Using LDA in GPAW 26.7.0 with local orbitals, I searched for the strain along [010] under uniaxial stress at which the calculated band gap of Ge4Se3S (P2_1) equals 0.578 eV to within 0.010 eV. Before these calculations, I had relaxed all structures with rev-vdW-DF2. Calculations can be carried out only at the following settings: -2.4, -1.2, 0, +1.2 and +2.4 %.

My first run used 0 % and gave a value of 0.723 eV. The result is too high, but one point cannot show the direction of change, so I added a run at -2.4 %. This gave 0.572 eV. This lies within the tolerance around the target of 0.578 eV, so I ended the search after two runs.